Runs with WC in SIESTA are made on 8 crystals of space group Cm, one candidate at a time, to find one with an effective hole mass of 0.7 mₑ to within 0.1 mₑ. These runs used structures relaxed previously with PBEsol. For each candidate, the band gap from previous calculations is listed below.

```
candidate,band gap (eV)
HfTi3O8,2.87
Sc3AlGa2N6,2.73
Sc3AlGaBN6,1.86
Mg4Pb4SeS7,1.31
Y2SiGeO7,4.48
ScAl6InN8,2.65
ZrTi2Pb3O9,2.08
Al3InO6,3.06
```

For crystals of space group Cm, earlier data show a larger effective hole mass mostly accompanying a larger band gap. That trend informs which candidate comes next.

A first run on ScAl6InN8 returns an effective hole mass of 2.1 mₑ.

Too high. Moving to a smaller band gap, we try Mg4Pb4SeS7 (1.31 eV), which gives 0.4 mₑ.

A straight line through the last two results puts the target at a band gap of about 1.55 eV. Of those left, Sc3AlGaBN6 (1.86 eV) is nearest, and it gives 0.7 mₑ.

That matches the target of 0.7 mₑ. Search closed after three runs.